My question here is which of 13 sheets that contain oxygen reaches an ionisation energy of 4.95 eV, with a tolerance of 0.30 eV. I answered it by calculating candidates one after another with r2SCAN in VASP. Earlier calculations provide the mean nearest-neighbour distance of every candidate, and I collect them here.

<table>
<tr><th>candidate</th><th>form</th><th>mean nearest-neighbour distance (Å)</th></tr>
<tr><td>GeSnO4</td><td>single layer</td><td>1.955</td></tr>
<tr><td>CuMoTeO6</td><td>single layer</td><td>1.849</td></tr>
<tr><td>CdMoSeO6</td><td>single layer</td><td>1.806</td></tr>
<tr><td>Tl2O</td><td>parallel, Tl over O</td><td>2.541</td></tr>
<tr><td>CdPO3</td><td>single layer</td><td>1.709</td></tr>
<tr><td>FeClO</td><td>single layer</td><td>2.118</td></tr>
<tr><td>SbAsO4</td><td>single layer</td><td>1.745</td></tr>
<tr><td>SnO2</td><td>single layer</td><td>2.096</td></tr>
<tr><td>Cs2O</td><td>single layer</td><td>2.860</td></tr>
<tr><td>Bi2S2O</td><td>single layer</td><td>2.380</td></tr>
<tr><td>K2O</td><td>single layer</td><td>2.630</td></tr>
<tr><td>Sb2S2O</td><td>single layer</td><td>2.274</td></tr>
<tr><td>SbPO4</td><td>single layer</td><td>1.608</td></tr>
</table>

My choice is guided by earlier results for sheets that contain oxygen, in which those with a larger mean nearest-neighbour distance mostly show a lower ionisation energy. I began with SbPO4, for which the ionisation energy comes out as 6.99 eV. Too high. The next choice is therefore GeSnO4, with a larger mean nearest-neighbour distance of 1.955 Å. Its result is 8.77 eV. The result for GeSnO4 moved away from the target, contrary to the rule of thumb, so the mean nearest-neighbour distance is evidently not all that matters. I continue the search nonetheless. Since the value exceeds the target, the next candidate should have a larger mean nearest-neighbour distance. I chose Tl2O (2.541 Å) and obtained 4.97 eV. That matches the target of 4.95 eV, and the search among the crystals is complete.